Locating the biaxial strain in the (110) plane that yields a desired volume per atom for TaRuPb2O6 (P4/mmm)

We determine the biaxial strain in the (110) plane at which TaRuPb2O6 (P4/mmm) attains a volume per atom of 12.777 Å³ to within 0.030 Å³, using r2SCAN in GPAW. Runs can be carried out only at -2, -1, 0, +1 and +2 %, with no intermediate settings.

The search begins at +1 %, with a result of 13.049 Å³. 0 % is chosen next because the value is too high and stretching a crystal usually gives it more volume. This run gives 12.912 Å³. From a straight line through the last two runs, the target lies near −1.0 %. Running at the nearest setting, −1 %, yields 12.775 Å³. The result is close enough to the target of 12.777 Å³, so no further runs are needed.

Below, the runs appear in the order in which they were made.

| strain (%) | volume per atom (Å³) |
|---|---|
| 1 | 13.049 |
| 0 | 12.912 |
| −1 | 12.775 |